Which of 14 crystals that contain strontium has a formation energy of -2.635 eV/atom, within 0.070 eV/atom? The formation energy is calculated with LAK in VASP 6.6.1, one candidate at a time. The table below gives the known mean atomic mass of every candidate.

| candidate | mean atomic mass (u) |
|---|---|
| SrIr2PbO6 (P-6m2) | 78 |
| BaSrAgSbO6 (I-4) | 55 |
| SrBiAsO6 (P312) | 52 |
| Sr2TaBiO6 (R-3) | 66 |
| Sr2LuFeO6 (Fm-3m) | 50 |
| SrTiBi2O6 (R32) | 65 |
| Sr2SnPbO6 (Fm-3m) | 60 |
| BaSrHfTiO6 (F-43m) | 55 |
| Sr2Ti2O5 (P4/mmm) | 39 |
| SrTi2PbO6 (P-6m2) | 49 |
| SrCa2SbN (P4/mmm) | 61 |
| SrSnB2O6 (R-3) | 32 |
| Sr3InO (Pm-3m) | 79 |
| CsSrBrCl2 (P4mm) | 74 |

Previous results for crystals that contain strontium reveal that the mean atomic mass and the formation energy tend to rise together, those with a higher mean atomic mass mostly having a higher formation energy. This helps to narrow the search. The search starts with BaSrHfTiO6, which gives -3.609 eV/atom. The result falls short of the target, and the search turns to a higher mean atomic mass. The choice is CsSrBrCl2, at 74 u, which yields -2.591 eV/atom. With this value close to -2.635 eV/atom, the search has found its crystal after two runs.